### Finding a match in density among crystals that contain sulfur

The goal is to find, among 13 crystals that contain sulfur, a crystal whose density is 5.5 g/cm³ to within 0.1 g/cm³. The density was computed with rVV10 in the unnamed code, candidate by candidate.

Here are the candidates with their known mean atomic mass:

| candidate | structure | mean atomic mass (u) |
|---|---|---|
| Si2Te3S | Cm | 79 |
| Mo2TeSeS2 | P3m1 | 77 |
| NiS2 | P6_3mc | 41 |
| Ge2BiSbS5 | R3m | 71 |
| Ti3SeS5 | R3 | 43 |
| TiPt3Se4S4 | P2/m | 90 |
| ReMo3S8 | Pmm2 | 61 |
| SnSb2Te3S | Cm | 111 |
| Ge4SnTe4S | R3m | 95 |
| Zr3WSe6S2 | P3m1 | 83 |
| GeS | Cmcm | 52 |
| H12C11S | P-1 | 7 |
| Y2S3 | P-3m1 | 55 |

For crystals that contain sulfur, earlier results suggest that those with a higher mean atomic mass mostly have a higher density too. That helps narrow down which candidate to try.

Starting with Si2Te3S, the calculated density is 4.0 g/cm³. Too low means going to a higher mean atomic mass. For Ge4SnTe4S (mean atomic mass 95 u) the result is 5.5 g/cm³. This crystal fits 5.5 g/cm³, which means the search is over after two runs.